On the strain along [001] under uniaxial stress at which SiGe3O8 (C2/m) attains a set density

Target: a density of 5.64 g/cm³ for SiGe3O8 (C2/m), within 0.01 g/cm³, reached by adjusting the strain along [001] under uniaxial stress. Each run is a rigid-ion Morse calculation in LAMMPS. Calculations are possible at -1, 0, +1 and +2 % and at no other setting.

A first run at 0 % gives 5.66 g/cm³.

So far the result is too high. It is known that stretching a crystal usually lowers its density. The next setting was therefore +2 %, which gave 5.61 g/cm³.

A linear estimate from the last two runs puts the target near +0.8 %. The closest setting available is +1 %, which gives 5.64 g/cm³.

This result lies within the tolerance, so no further runs are needed. Total: three runs.